Strain along [1-100] under uniaxial stress required for a given mean nearest-neighbour distance of La3YO6 (P3m1)

For La3YO6 (P3m1), the strain along [1-100] under uniaxial stress is varied until the calculated mean nearest-neighbour distance equals 2.352 Å within 0.002 Å. All runs use PBE in Quantum ESPRESSO. Only the following settings can be evaluated: -3, -2, -1 and 0 %.

An initial run is made at 0 % and gives 2.385 Å. At this stage the result is too high. It is known that stretching a crystal usually moves its atoms apart. The search therefore moves to −2 %, where the value is 2.361 Å.

Using a linear estimate from the last two runs, the target lies at about −2.8 %. The nearest available setting, −3 %, gives 2.351 Å. This is within the tolerance of the target, and the search ends.